## A crystal with a target band gap among crystals of space group P-1

A band gap of 2.682 eV, within 0.200 eV, is the target. The 13 candidates are crystals of space group P-1, and each is calculated individually with PBEsol in VASP 6.6.1.

The candidates are listed below together with their formation energy. Each value is taken from earlier calculations.

| candidate | formation energy (eV/atom) |
|---|---|
| In8SiGeO16 | −1.676 |
| Cd2B2O5 | −1.902 |
| AlAgPt2F12 | −1.821 |
| CuH2SO5 | −1.172 |
| PbBiP12 | 0.138 |
| Sb4S5O5 | −0.431 |
| Na2ZnSnO4 | −1.709 |
| Sr4Hf3NbO12 | −3.352 |
| Li4GeO4 | −2.047 |
| Ca2MgAs2H4O10 | −1.952 |
| NaP3H2O9 | −1.999 |
| Li4SnO4 | −1.898 |
| SiGeSn2O8 | −1.977 |

Within crystals of space group P-1, earlier results show a trend. Those whose formation energy is higher mostly have a band gap that is smaller. This trend guides which candidate is taken next. Beginning with Ca2MgAs2H4O10, the calculated band gap is 3.928 eV. Since the result is too high, CuH2SO5 is chosen next for its higher formation energy of −1.172 eV/atom. It yields 0.556 eV. A straight line through the last two results puts the target at a formation energy of about −1.664 eV/atom. Of the crystals left, In8SiGeO16 comes nearest (−1.676 eV/atom) and gives 1.067 eV. Being below the target, this calls for a candidate with a lower formation energy. Cd2B2O5, at −1.902 eV/atom, gives 2.544 eV. The result meets the target of 2.682 eV within the tolerance. This crystal is the one sought, and the search ends after four runs.